Which pressure gives MoSnO5 (Amm2) a lattice parameter a of 3.752 Å, within 0.003 Å? Runs with LDA in CP2K settle the question. Calculations are available only at the following settings: 0, 5, 10 and 15 GPa.

At 10 GPa, the first run yields 3.733 Å.

The value so far is too low. Since pressure usually shortens the lattice parameters, the next run uses 5 GPa, which gives 3.754 Å. This is within the tolerance, which ends the search after two runs.